To find a crystal with a band gap of 2.5 eV within 0.3 eV among 8 crystals of space group I-4, candidates are calculated one after another with G0W0@PBEsol in VASP 6.6.1. The crystal structures had been relaxed beforehand with PBEsol.

The mean atomic mass of each candidate is already known and listed below.

```
candidate   mean atomic mass (u)
NaGa2AgSe4                    73
CdSO4                         35
LiSiBSe4                      52
Ga2HgS4                       67
GaPO4                         27
BAsO4                         25
AlPO4                         20
BPO4                          18
```

Among crystals of space group I-4, a higher mean atomic mass mostly goes with a smaller band gap, according to earlier results. The search uses this trend to pick the next candidate.

The search opens with LiSiBSe4, at 3.6 eV.

The next candidate, Ga2HgS4, has a higher mean atomic mass of 67 u, chosen because the last result was too high. Its result is 2.6 eV.

With this result the crystal sought is found, and no further candidates are examined.